## Band gap of ZrHf2O6 (P-3m1) as a function of pressure

We search for the pressure that brings the band gap of ZrHf2O6 (P-3m1) to 3.59 eV within 0.01 eV, using PBE in FLEUR. Before these runs, PBEsol relaxes each crystal structure. The setup permits calculations at 0, 2.5, 5 and 10 GPa and at no other settings.

A first calculation at 0 GPa returns 3.57 eV. The search opens at the extreme end of the range, and the result there is too low. That leaves settings on one side only. We run 2.5 GPa next and obtain 3.60 eV. This is close enough to 3.59 eV to meet the tolerance, so no further runs follow.